For 15 crystals of three elements, the aim was to find one with a minimum direct gap of 1.03 eV, within 0.10 eV. The minimum direct gap was obtained one candidate at a time, with LAK in VASP. All structures used here had first been relaxed with LDA. For each candidate, the mean atomic mass, which was known beforehand, is given in the following table.

```
candidate  structure  mean atomic mass (u)
Ga7InN8         P3m1                  44.7
GaAlN2          P3m1                  31.2
AlIn5As6        P3m1                  87.6
AlInO3           R3c                  38.0
TaNO          P2_1/c                  70.3
ScInN2          C2/m                  46.9
Ta3VO10           Pm                  53.8
Li7TaS6           R3                  30.1
GaInAs2          R3m                  83.6
Y3AlN4          R-3m                  43.7
W3MoO12       P4/mmm                  52.5
Pb4Te3Se        R-3m                 161.3
YScN2           C2/m                  40.5
Si4SnC5          R3m                  29.1
SrAu2Se4      I4_1/a                 113.9
```

Earlier results for crystals of three elements show that those with a higher mean atomic mass mostly have a smaller minimum direct gap, and this was used to guide the choice of candidates.

First, YScN2 was calculated, with a result of 1.14 eV. To bring the result down, Y3AlN4 was taken next, as its mean atomic mass of 43.7 u is higher. It gave 1.74 eV. The rule of thumb did not hold for Y3AlN4: its result lies further from the target. So more than the mean atomic mass counts, and further candidates were calculated. To bring the result down, TaNO was taken next, as its mean atomic mass of 70.3 u is higher. It gave 2.78 eV. The result for TaNO moved away from the target, against the rule of thumb, so the mean atomic mass is not all that counts. The search was continued. To bring the result down, SrAu2Se4 was taken next, as its mean atomic mass of 113.9 u is higher. It gave 0.76 eV. Too low, so the search moved to a lower mean atomic mass, choosing AlIn5As6 at 87.6 u. It gave 1.00 eV. This agrees with the target of 1.03 eV within the tolerance, and the search was concluded with this crystal. In total, five runs were made.